**Screening crystals that contain selenium for a prescribed minimum direct gap**

Among 12 crystals that contain selenium, we look for one with a minimum direct gap of 1.4 eV within 0.1 eV. The minimum direct gap is calculated for one candidate at a time with PBEsol in VASP 6.6.1. The structures were not relaxed with the method used here but with PBE.

The candidates and their known mean atomic masses are listed below.

```
candidate            mean atomic mass (u)
Ga4Tl4TeSe6S (Amm2)                108.12
TiSe2O6 (P2_1/c)                    33.53
SnPb4Se3S2 (R-3m)                  124.85
SnPbSeS (R3m)                      109.24
Ge2SnTeSe2 (P3m1)                   91.59
SiSe2 (I-42d)                       62.01
RuSe2 (Pnnm)                        86.34
HfSeO5 (Pnma)                       48.21
In2CuSe3Br (P1)                     87.14
Sn4PbTe4Se (I4mm)                  127.14
Sn2Pb4TeSeS4 (Amm2)                116.75
MgZn3Se2S2 (Pm)                     55.31
```

Earlier results for crystals that contain selenium show that those with a higher mean atomic mass mostly have a smaller minimum direct gap. This guides the choice among the candidates.

The first calculation, for Ge2SnTeSe2, gives 0.4 eV. Too low a result calls for a lower mean atomic mass. The candidate MgZn3Se2S2, at 55.31 u, gives 1.5 eV. The target is met by MgZn3Se2S2, at 1.5 eV. In total, two runs were made.